## Finding a wanted minimum optical phonon frequency among crystals of the Cu3Au type

The aim is to find, among 14 crystals of the Cu3Au type, one with a minimum optical phonon frequency of 142.79 cm⁻¹ ± 4.00 cm⁻¹. Candidates are calculated one by one with PET-OMat-S in UPET 0.3.1. For each candidate, the mean nearest-neighbour distance from earlier calculations is shown in the table.

```
candidate  mean nearest-neighbour distance (Å)
NbIr3                                     2.78
AgPt3                                     2.83
Co3Rh                                     2.56
Nb3Cu                                     2.88
TaRu3                                     2.76
Mn3Si                                     2.55
NbCo3                                     2.58
Mn3Ge                                     2.59
ZrZn3                                     2.88
Ni3Sb                                     2.63
HfIr3                                     2.80
Ni3Pt                                     2.58
NbW3                                      2.89
NbRh3                                     2.76
```

For crystals of the Cu3Au type, a larger mean nearest-neighbour distance mostly goes with a lower minimum optical phonon frequency. The choice of candidate follows this.

1. First candidate: HfIr3. Result: 123.55 cm⁻¹.
2. Too low. Next is TaRu3, whose mean nearest-neighbour distance is smaller at 2.76 Å. The result is 104.66 cm⁻¹.
3. TaRu3 did not follow the expected trend. Its result moved away from the target, so the mean nearest-neighbour distance does not explain everything. The search continues. To bring the value up, a crystal with a smaller mean nearest-neighbour distance is chosen. This is Ni3Sb (2.63 Å), which gives 140.82 cm⁻¹.

This crystal is the one that was looked for.